To find where the lattice parameter a of InHF2 (P4/mmm) equals 4.2773 Å within 0.0005 Å, we vary the share of F replaced by O and calculate each setting with PBE in VASP. We compute this quantity only at 0, 6.25, 12.5 and 25 %.

The search begins at 6.25 %, which yields 4.2736 Å.

The value falls short of the target. Since one run does not reveal the direction, we calculate a second point at 12.5 % and obtain 4.2776 Å. With this value inside the tolerance around the target of 4.2773 Å, the search concludes.